Target: a maximum zone-centre phonon frequency without LO shift of 462.20 cm⁻¹ for SiGe3 (P2_1/m), within 2.00 cm⁻¹. Parameter: biaxial strain in the (001) plane. Method: r2SCAN in VASP. Settings other than -2, -1, 0, +1 and +2 % cannot be run.

The first run, at 0 %, gives 474.01 cm⁻¹.

The value lies above the target. To fix the direction, a further run at -2 % is made. It gives 492.58 cm⁻¹.

A straight line through the last two points meets the target at about +1.3 %, so the next run is at +1 %, the nearest available setting. It gives 462.92 cm⁻¹.

The result is within the tolerance, so no further runs are needed. Total: three runs.